# Which of the crystals of space group Imm2 meets a target minimum direct gap

The aim is to find, among 12 crystals of space group Imm2, one with a minimum direct gap of 1.19 eV, give or take 0.05 eV. Candidates are calculated one by one with PBE+D3(BJ) in VASP. The structures used here had been relaxed beforehand with a different method, PBEsol.

The table below gives the known mean atomic mass of each candidate.

<table>
<tr><th>candidate</th><th>mean atomic mass (u)</th></tr>
<tr><td>Al3GaInAs5</td><td>64.0</td></tr>
<tr><td>Al2GaP3</td><td>36.1</td></tr>
<tr><td>GaIn2P3</td><td>65.4</td></tr>
<tr><td>AlGaInAs3</td><td>72.7</td></tr>
<tr><td>Al2BSbAs2</td><td>56.1</td></tr>
<tr><td>AlIn2As3</td><td>80.2</td></tr>
<tr><td>SiGe2SnO8</td><td>35.0</td></tr>
<tr><td>Al2GaAs3</td><td>58.1</td></tr>
<tr><td>Sn2SeS3</td><td>68.8</td></tr>
<tr><td>ZnCd4Se3S2</td><td>81.6</td></tr>
<tr><td>Al2GaSb2As</td><td>73.7</td></tr>
<tr><td>AlGa2SbAs2</td><td>73.0</td></tr>
</table>

Previous results for crystals of space group Imm2 point to a simple pattern. Where the mean atomic mass is higher, the minimum direct gap is mostly smaller, and the search follows that.

1. The first candidate is GaIn2P3, with a minimum direct gap of 0.90 eV.
2. The result is below the target. Moving to a lower mean atomic mass, we try Al2BSbAs2 (56.1 u), which gives 1.42 eV.
3. A linear estimate from the last two results points to a mean atomic mass of about 60.2 u. The closest remaining candidate is Al2GaAs3 (58.1 u), which gives 1.39 eV.
4. The result is above the target. Moving to a higher mean atomic mass, we try Al3GaInAs5 (64.0 u), which gives 0.97 eV.

Result: no crystal found. The expected mean atomic mass is somewhere between 58.1 u and 64.0 u, going by the data so far and the rule used to pick candidates. No untried candidate lies in that interval. For reference, the closest value came from Al2GaAs3: 1.39 eV.